## Screening of crystals of four elements for a target effective electron mass

The aim of this search is to identify, among 8 crystals of four elements, one whose effective electron mass equals 0.32 mₑ to within 0.01 mₑ. Each candidate was calculated individually with SIESTA at the PBEsol level. The structures employed here were taken from earlier relaxations performed with r2SCAN. Each candidate's band gap is already known from earlier calculations, and the values are tabulated as follows.

```
candidate	band gap (eV)
LiInSnO4 (Pmc2_1)	1.9
LuYSi2O7 (C2)	4.7
K2TaSbO6 (P4/mmm)	0.4
Hf2GeSnO8 (P2)	3.1
CsScTl2F6 (I4/m)	4.0
ZrHfPb2O6 (Pmm2)	2.1
ScTa2AlO8 (P2)	3.4
Hf3Si6Ge3N16 (P1)	2.9
```

Among crystals of four elements, a larger band gap has in earlier results mostly gone with a larger effective electron mass. The selection of candidates was guided accordingly.

The first calculation, for CsScTl2F6, yields an effective electron mass of 0.53 mₑ. Being above the target, this result points to a smaller band gap. ScTa2AlO8, with 3.4 eV, was therefore calculated next and gives 1.88 mₑ. The calculation for ScTa2AlO8 runs counter to the rule of thumb, indicating that factors other than the band gap also play a role. As the result exceeds the target, we turned to LiInSnO4, whose band gap is smaller (1.9 eV). The calculated value is 0.27 mₑ. The last two results, connected by a straight line, point to a band gap of around 1.9 eV. Of those remaining, ZrHfPb2O6 lies nearest at 2.1 eV and yields 0.32 mₑ. This is the crystal sought, identified after four runs.